We sought to identify which of 8 crystals of space group P3m1 has a minimum optical phonon frequency of 125.3 cm⁻¹, to within 4.0 cm⁻¹, by calculating the minimum optical phonon frequency of one candidate at a time with PBE in VASP.

For reference, the previously calculated volume per atom of each candidate is given in the table.

| candidate | volume per atom (Å³) |
|---|---|
| Be2Hg2SeS3 | 21.029 |
| MgSnAs2 | 28.679 |
| BeCd2TeSe2 | 27.363 |
| CdGeN2 | 14.054 |
| MgSnP2 | 25.670 |
| AlNiCu | 12.569 |
| AlBSbAs | 21.132 |
| B2PN | 8.851 |

Earlier data for crystals of space group P3m1 suggest that the volume per atom and the minimum optical phonon frequency vary in opposite directions: where the volume per atom is larger, the minimum optical phonon frequency is mostly lower. The choice of candidates followed this pattern.

The search started with B2PN, yielding 275.2 cm⁻¹.

The result lies above the target. The next candidate, AlBSbAs, has a larger volume per atom (21.132 Å³) and gave 71.3 cm⁻¹.

Since the value was too low, AlNiCu was calculated next, its volume per atom of 12.569 Å³ being smaller. The result was 104.8 cm⁻¹.

The search was therefore concluded without a match. The results, taken together with the guiding rule, place the volume per atom of the sought crystal between 8.851 Å³ and 12.569 Å³, whereas no remaining candidate lies in that interval. Of the crystals examined, AlNiCu came nearest, with 104.8 cm⁻¹.